To find the biaxial strain in the (010) plane at which Ge2SeS (Pmn2_1) has a minimum direct gap of 1.101 eV (within 0.020 eV), I ran MS2 calculations in GPAW 26.7.0. The crystal structures were relaxed with r2SCAN+rVV10 beforehand, and these calculations use those geometries. Calculations can only be done at -0.8, 0, +0.8 and +1.6 %.

At +1.6 %, the first calculation gives 1.464 eV. The first result, taken at the outermost setting, exceeded the target. The search can only move one way from there, so 0 % followed, giving 1.221 eV. A straight line through the last two runs reaches the target at about -0.79 %. The nearest available setting is -0.8 %, which gives 1.103 eV. With this result inside the tolerance, the search is complete after three runs.

Here are all the runs described above, in the order they were made:

| strain (%) | minimum direct gap (eV) |
|---|---|
| 1.6 | 1.464 |
| 0 | 1.221 |
| -0.8 | 1.103 |